Search over 9 crystals of two elements for an elastic constant C12 of 65.62 GPa, within 3.00 GPa. Method: PBEsol. Program: the unnamed code. One candidate per run.

Earlier calculations give the volume per atom of each candidate:

```
candidate           volume per atom (Å³)
ThAs2 (P4/nmm)                     23.30
HfO2 (Pa-3)                        11.36
Si13Sn (R3)                        20.86
Gd2O3 (P-4m2)                      15.89
HfO2 (fluorite)                    10.69
CaLa (CsCl type)                   37.53
AgBr (zinc blende)                 28.90
LiCd3 (Cu3Au type)                 19.31
LiAg (CsCl type)                   15.05
```

For crystals of two elements, earlier results indicate that the elastic constant C12 is mostly lower where the volume per atom is larger. The search uses this to decide which candidate to try.

Starting with HfO2 (Pa-3) gives an elastic constant C12 of 171.12 GPa. The result is above the target. AgBr has a larger volume per atom (28.90 Å³) and is tried next. It gives 35.25 GPa. A straight line through the last two points meets the target near a volume per atom of 24.98 Å³. Among those left, ThAs2 is nearest with 23.30 Å³. Its result is 83.97 GPa. The search ended without a match after three runs. The results so far and the search rule place the wanted volume per atom between 23.30 Å³ and 28.90 Å³. None of the untried candidates falls in that range. The closest result was that of ThAs2, with 83.97 GPa.